## Which biaxial strain in the (0001) plane gives Mg5Hg3Se4S4 (R3m) the wanted density

I looked for the biaxial strain in the (0001) plane that brings the density of Mg5Hg3Se4S4 (R3m) to 4.52 g/cm³, within 0.02 g/cm³, using PBE in VASP and trying one setting after another. Runs are possible only at -3, -1.5, 0, +1.5 and +3 %, so that is the set of settings to choose from.

I started at +3 % and got 4.43 g/cm³. Since the value was too low and stretching a crystal usually lowers its density, the sensible next step was +1.5 %. It gave 4.51 g/cm³. Since this lies within the tolerance, the search was complete after two runs.